I want to know at which share of P replaced by As the volume per atom of AlP (zinc blende) comes to 21.514 Å³, within 0.100 Å³. To find out, I run PBE calculations in GPAW 26.7.0. For this question, I am limited to 0, 25, 50, 75 and 100 %.

My first run is at 50 %. The result is 22.206 Å³. Since the result lies above the target and one run says nothing about the direction, I add a run at 0 %, which gives 20.928 Å³.

From the last two runs, a straight line suggests about 23 %. I take 25 %, the nearest available setting, which gives 21.554 Å³. This result lies within the tolerance of the target value, so no further run is needed.